At which biaxial strain in the (0001) plane does the volume per atom of Co2NiRuSi8 (R3m) come to 13.845 Å³, within 0.020 Å³? We determine this with PET-OMat-S in UPET. Only the settings 0, +0.75, +1.5 and +2.25 % are open to calculation.

The search begins at +0.75 %, where the result is 13.633 Å³. The current result is too low. It is known that stretching a crystal usually gives it more volume. The search accordingly steps to +1.5 %, where the value becomes 13.738 Å³. A straight line through the last two runs reaches the target at about +2.26 %. The nearest available setting is +2.25 %, and it gives 13.846 Å³. The value falls within the tolerance, and the search concludes here.